Among 12 crystals that contain tin, we look for one that reaches a shear modulus of 32 GPa, within 1 GPa, calculating each candidate with MACE-MPA-0 in MACE 0.3.16.

The table below lists the formation energy of every candidate, taken from earlier calculations.

```
candidate            formation energy (eV/atom)
SiGe2Sn (Pmm2)                            0.072
InCu3Ag2Sn2 (Pm)                          0.073
CuAuSn2 (P-6m2)                          −0.110
GeSnPb8C6 (F-43m)                         1.208
SiGe3Sn4N8 (P1)                          −0.090
NiCuPdSn (Pmn2_1)                        −0.228
SrInSn (P6_3/mmc)                        −0.516
Ba2SrZrSn2O9 (P3m1)                      −2.691
Ba3Sn2B6O16 (P-1)                        −2.569
NiPd5Sn8 (P1)                            −0.430
SnPb5Te6 (C2/m)                          −0.411
Ge2Sn4Se3S3 (P2/m)                       −0.335
```

To choose among the candidates, the search uses what earlier results show for crystals that contain tin, namely that a higher formation energy mostly comes with a lower shear modulus. For InCu3Ag2Sn2, the first candidate, the calculated shear modulus is 11 GPa. This is too low, so the next candidate has a lower formation energy: SrInSn, with −0.516 eV/atom. It gives 23 GPa. Too low, so we pick a crystal with a lower formation energy, namely Ba3Sn2B6O16 at −2.569 eV/atom. It yields 31 GPa. The crystal thus fulfils the condition, and the search ends after three runs.